## Ni3Ge (Cu3Au type): determination of the pressure required for a specified maximum zone-centre phonon frequency without LO shift

The task is to find the pressure at which the maximum zone-centre phonon frequency without LO shift of Ni3Ge (Cu3Au type) reaches 303.07 cm⁻¹, to within 1.00 cm⁻¹. Calculations with PBEsol in VASP 6.6.1 are used to answer it. Calculations can only be run at the following settings: 0, 2, 4, 6 and 8 GPa.

The initial run was made at 0 GPa and gave 297.48 cm⁻¹. The initial run was made at a limit of the range, and its value is below the target. With only one side left to explore, the next run is 4 GPa. The result is 309.31 cm⁻¹.

The last two runs, joined by a straight line, point to about 1.9 GPa. The run at 2 GPa, the nearest available, gives 303.49 cm⁻¹. This is within tolerance of the target, so the search ends after three runs.